Tuning the density of BeSe (zinc blende) by varying the strain along [111] under uniaxial stress

I wanted to know at which strain along [111] under uniaxial stress the density of BeSe (zinc blende) would come to 4.426 g/cm³, within 0.004 g/cm³. This was worked out with PET-OMAD-S+D3(BJ) calculations in UPET 0.3.1. Calculations could be done only for the settings -1.5, -0.75, 0, +0.75 and +1.5 %, and no values between or beyond these were available.

The first run, at -1.5 %, gave 4.513 g/cm³. At this point the value was too high. From physics, stretching a crystal usually lowers its density. Following this, 0 % was run next and gave 4.469 g/cm³.

A linear estimate from the last two runs put the target at about +1.47 %. The closest setting available was +1.5 %, and the run there gave 4.425 g/cm³. Since this lay within the tolerance, no further runs were needed, and three runs had been made in total.